# Selecting by effective electron mass from a set of crystals that contain cadmium

Problem: among 13 crystals that contain cadmium, find one with an effective electron mass within 0.010 mₑ of 0.067 mₑ. Method: GLLB-SC, in GPAW, calculating one candidate after another. Before these calculations, the structures were relaxed with a different method, HSE06.

The table below lists the band gap for each candidate, taken from earlier calculations.

| candidate | band gap (eV) |
|---|---|
| Cd2SiSnP4 (I-4) | 2.175 |
| Mg2ZnCdTe4 (Cm) | 2.454 |
| CdTe (wurtzite) | 1.374 |
| Cd2Si2Sb3As (C2) | 0.635 |
| MgCd2HgSe4 (I-42m) | 1.636 |
| GaCd2CuS4 (I-42m) | 2.030 |
| CdP2 (Pna2_1) | 2.415 |
| CdSiSb2 (I-42d) | 0.613 |
| CdSiP2 (I-42d) | 2.370 |
| CdSiAs2 (I-42d) | 1.319 |
| ZnCdPbSe3 (P3m1) | 2.042 |
| Cd4SiGeO8 (P2/m) | 2.433 |
| ZnCdSi2As4 (I-4) | 1.552 |

We can be guided by a trend seen before in crystals that contain cadmium: those with a larger band gap mostly have a larger effective electron mass. The first candidate is Cd4SiGeO8, and its effective electron mass comes out as 0.237 mₑ. The result is above the target. The next candidate should have a smaller band gap, so we take MgCd2HgSe4 (1.636 eV) and obtain 0.123 mₑ. Drawing a straight line through the last two points, we expect the target near a band gap of 1.244 eV. The closest remaining candidate is CdSiAs2, at 1.319 eV, which yields 0.073 mₑ. This is the crystal we were looking for, so the search ends after three runs.